## Adjusting pressure to reach a specified lattice parameter c in MoSi7C8 (R3m)

Which pressure gives MoSi7C8 (R3m) a lattice parameter c of 61.72 Å, to within 0.03 Å? This is determined by calculations with PET-OMAD-S in UPET. Calculations are limited to 0, 2, 4 and 6 GPa.

Run 1, at 0 GPa: 62.00 Å. The result so far is too high, and pressure usually shortens the lattice parameters. This points to 4 GPa. Result: 61.65 Å. With the target between the values at 0 GPa and 4 GPa, the next setting is 2 GPa, which lies between the two. The result is 61.82 Å. The target, 61.72 Å, lies between the results for 2 GPa and 4 GPa, which are adjacent settings. Both miss the tolerance. Closest: 4 GPa (61.65 Å). A straight line between the two points gives about 3.2 GPa.